**Selecting a crystal with a target elastic constant C11 from crystals of space group P6_3/mmc**

Among 11 crystals of space group P6_3/mmc, the aim was to find one with an elastic constant C11 of 74.7 GPa within 9.0 GPa. The elastic constant C11 was calculated for one candidate at a time with PBEsol in VASP.

For each candidate, the volume per atom was already available from earlier calculations and is listed here.

\begin{tabular}{lr}
\hline
candidate & volume per atom (Å³) \\
\hline
AlInS3 & 20.41 \\
YCuO2 & 15.07 \\
Nb2Al3Pt & 15.39 \\
KO & 17.67 \\
Ca3BPO3 & 16.14 \\
Al & 16.24 \\
K3As & 36.55 \\
CoAgO2 & 10.69 \\
Li2MgPb & 22.06 \\
LaN & 20.92 \\
NaNbSe2 & 19.96 \\
\hline
\end{tabular}

Among crystals of space group P6_3/mmc, earlier results showed that the elastic constant C11 was mostly lower where the volume per atom was larger, and candidates were chosen accordingly.

The search began with NaNbSe2, which gave 138.0 GPa.

The value was above the target. A crystal with a larger volume per atom, Li2MgPb at 22.06 Å³, was calculated next and yielded 77.5 GPa.

This value agreed with the target of 74.7 GPa within the tolerance, and the crystal was taken as the one sought.